Which of 16 crystals that contain manganese has an elastic constant C11 of 181.79 GPa, within 9.00 GPa? The candidates were calculated one at a time with PET-OMat-S in UPET 0.3.1 to answer this.

Earlier calculations give the volume per atom of every candidate, and these values are collected in the following table.

| candidate | structure | volume per atom (Å³) |
|---|---|---|
| MnGa2SiO6 | P-6m2 | 11.06 |
| MgMnBi | half-Heusler | 23.95 |
| YHf3Mn3Ge6 | P6mm | 17.84 |
| Mn6AlSn | P-6m2 | 13.29 |
| MnGaNiPt | F-43m | 13.72 |
| TiMn6Al3As3 | P-6m2 | 13.98 |
| MnNi | CsCl type | 12.35 |
| Mn2CoSi | F-43m | 11.15 |
| MnPtP | half-Heusler | 16.72 |
| MnAl2FeSn2 | P-4m2 | 17.22 |
| MgMnTe2 | R3m | 33.33 |
| MnFeCo3Ni3 | P-4m2 | 11.10 |
| MnPb2TeSe2 | P3m1 | 28.16 |
| Mn2CdSi | P4/mmm | 14.03 |
| Mn2NiAuSb2 | R3m | 19.75 |
| ZrMnInAu | P4mm | 19.32 |

Since earlier results for crystals that contain manganese mostly pair a larger volume per atom with a lower elastic constant C11, candidates were chosen with this in mind. The search begins with Mn6AlSn, which gives an elastic constant C11 of 167.11 GPa. As the result falls short of the target, MnNi, with a smaller volume per atom of 12.35 Å³, is calculated next and gives 184.23 GPa. That matches 181.79 GPa within the tolerance, so this crystal is the one being looked for.